The aim here is to find at which pressure the elastic constant C12 of AlN (wurtzite) comes to 152 GPa, within 2 GPa. I answer this with PBEsol calculations in Quantum ESPRESSO. Calculations can be carried out only at the following settings: 0, 2, 4 and 8 GPa.

The first run, at 0 GPa, gave 136 GPa.

My first run, at an end of the range of settings, fell short of the target. With every remaining setting on one side of it, I continued with 2 GPa and obtained 144 GPa.

From a linear estimate through the last two points, the target should lie at roughly 4.0 GPa. I chose 4 GPa as the nearest available setting, which gave 153 GPa.

This lies within the tolerance around the target of 152 GPa, so I ended the search after three runs.

The table below lists all the runs described above in the order in which I carried them out.

```json
[
  {"pressure (GPa)": 0, "C12 (GPa)": 136},
  {"pressure (GPa)": 2, "C12 (GPa)": 144},
  {"pressure (GPa)": 4, "C12 (GPa)": 153}
]
```